## Which pressure brings Sb2TeS2 (I4/mmm) to the target volume per atom?

We want the pressure that brings the volume per atom of Sb2TeS2 (I4/mmm) to 26.037 Å³, allowing 0.070 Å³ either way. Calculations with PBE+D3 in CP2K 2026.2 settle this. The settings we can compute are limited to 0, 1, 2 and 3 GPa.

The first run, at 3 GPa, gives 24.668 Å³.

With the value too low at this point, the physics helps: pressure lowers the volume per atom. Following that, the next setting is 1 GPa, which gave 25.513 Å³.

Drawing a straight line through the last two results puts the target at about -0.2 GPa. We run at 0 GPa, the closest setting available, and get 26.024 Å³.

With that, the result is within the tolerance and the search is done.